## Ti3Sn (P6_3/mmc): pressure required for a given change in volume per atom

Question: at which pressure does the change in volume per atom of Ti3Sn (P6_3/mmc) reach -2.19 %, within 0.30 %? Answered by calculations with PBEsol in VASP 6.6.1. Runs can be made only at 3, 6, 9 and 12 GPa.

First run, at 12 GPa: -7.75 %. Since the first run already sat at an end of the range and came out too low, every remaining candidate lies on one side of it. Next: 6 GPa. Result: -4.25 %.

A straight line through the last two runs reaches the target at about 2.5 GPa. The nearest available setting is 3 GPa, which gives -2.24 %. The result lies within the tolerance around the target -2.19 %. The search stops after three runs.